Finding the pressure at which SrZr2PbO6 (P4/mmm) reaches the wanted minimum direct gap

Using PBE in Quantum ESPRESSO, we search for the pressure at which the minimum direct gap of SrZr2PbO6 (P4/mmm) equals 3.130 eV within 0.010 eV. Calculations can be run at 0, 3, 6, 9 and 12 GPa and at no other settings.

The first result, at 0 GPa, is 3.075 eV. Since the first run, at an extreme setting, came out too low, settings on only one side are left. Next: 3 GPa, giving 3.133 eV. The target, 3.130 eV, is met within tolerance. Search complete.